Among 11 crystals of space group P6_3/mmc, we want one whose band gap comes to 0.43 eV, within 0.10 eV. The calculations use PBEsol in the unnamed plane-wave code, one candidate at a time.

The mean atomic mass is already known for every candidate. Here it is:

```json
[
  {"candidate": "Li2CO3", "mean atomic mass (u)": 12.3},
  {"candidate": "AlAgSe2", "mean atomic mass (u)": 73.2},
  {"candidate": "ScTl3C3", "mean atomic mass (u)": 99.2},
  {"candidate": "LuIn3C3", "mean atomic mass (u)": 79.4},
  {"candidate": "ScGa3C3", "mean atomic mass (u)": 41.5},
  {"candidate": "YN", "mean atomic mass (u)": 51.5},
  {"candidate": "Na2CO3", "mean atomic mass (u)": 17.7},
  {"candidate": "Mn3Ga", "mean atomic mass (u)": 58.6},
  {"candidate": "TaIr3", "mean atomic mass (u)": 189.4},
  {"candidate": "Mn3Ir", "mean atomic mass (u)": 89.3},
  {"candidate": "AlAgS2", "mean atomic mass (u)": 49.7}
]
```

For crystals of space group P6_3/mmc, a higher mean atomic mass mostly goes with a smaller band gap, as earlier results show. That helps us decide which candidate to try. First we calculate ScTl3C3 and get a band gap of 0.00 eV. The value is below the target. We move to a lower mean atomic mass and pick LuIn3C3, with 79.4 u, which gives 0.29 eV. With a straight line through the last two results, the target should be at a mean atomic mass of about 69.8 u. Nearest to that among the rest is AlAgSe2, at 73.2 u, which gives 0.88 eV. This search ends without finding the crystal we wanted. According to the results so far and the rule we used to choose candidates, its mean atomic mass should lie between 73.2 u and 79.4 u. None of the untried candidates has a mean atomic mass in that range. Over all three runs, the closest result was the one for LuIn3C3, at 0.29 eV.